For RbF (rock salt), we search for the strain along [001] under uniaxial stress that gives a volume per atom of 21.030 Å³, within 0.020 Å³. Each run uses PET-OMAD-S+D3(BJ) in UPET. We can run the calculations only at -1, 0, +1 and +2 %.

Starting at 0 %, we obtain 21.165 Å³. So far the result is too high. We know that stretching a crystal usually gives it more volume, so the next run uses -1 % and gives 21.018 Å³. The result falls within the tolerance, and we stop after two runs.